### Finding the biaxial strain in the (001) plane at which Si2Sn3 (Cm) reaches the wanted mean nearest-neighbour distance

Using r2SCAN in VASP, we search for the biaxial strain in the (001) plane at which the mean nearest-neighbour distance of Si2Sn3 (Cm) equals 2.523 Å within 0.002 Å. Runs are possible only at -3, -2, -1 and 0 %.

At 0 %, the first run gives 2.533 Å.

So far the result is too high, and stretching a crystal usually moves its atoms apart. The search therefore moves to -2 %, giving 2.511 Å.

A straight line through the last two runs reaches the target at about -0.9 %. The nearest available setting, -1 %, gives 2.522 Å.

This is within tolerance of the target, so the search ends.